The task is to find which of 10 crystals that contain gallium has a band gap of 0.132 eV, within 0.030 eV. We shall calculate the band gap with AM05 in SIESTA 5.4.2, taking one candidate after another. The crystal structures used here had already been relaxed with PBEsol, which is a different method.

The mean atomic mass is already known for all the candidates. It is listed below.

| candidate | structure | mean atomic mass (u) |
|---|---|---|
| AlGa3Sb4 | Pm | 90.40 |
| AlGa3In2N6 | P3m1 | 45.82 |
| Sc3GaPb | Pm-3m | 82.36 |
| ScAlGaInO6 | R3 | 35.25 |
| AlGa3In2Sb6 | P3m1 | 99.70 |
| AlGa3In2As6 | P3m1 | 76.28 |
| Al2GaIn2As5 | R3m | 72.79 |
| GaInSb2 | P3m1 | 107.02 |
| AlGa3In2P6 | P3m1 | 54.30 |
| MnGaNiRh | Pmmm | 71.57 |

Among crystals that contain gallium, a higher mean atomic mass has mostly gone with a smaller band gap in earlier results, and this helps us decide what to try next.

Our first calculation is for Al2GaIn2As5, and it gives 0.307 eV.

That is too high, so we pick a crystal with a higher mean atomic mass: AlGa3In2As6, whose mean atomic mass is 76.28 u. It gives 0.151 eV.

This is close enough, so this crystal is our answer after two runs.